The biaxial strain in the (001) plane at which Al3SbAs2 (I-4m2) has a volume per atom of 24.018 Å³ (tolerance 0.050 Å³) is determined from a series of LDA calculations with CP2K. Calculations are available only at -2, -1, 0, +1 and +2 %.

An initial calculation at 0 % gives 24.244 Å³. The result is too high. The next setting, −1 %, was taken on the side indicated by the fact that stretching a crystal usually gives it more volume. It gave 23.993 Å³. This is within the tolerance of the target, and the search ends. The setting for exactly 24.018 Å³, interpolated from the runs, is about −0.90 %.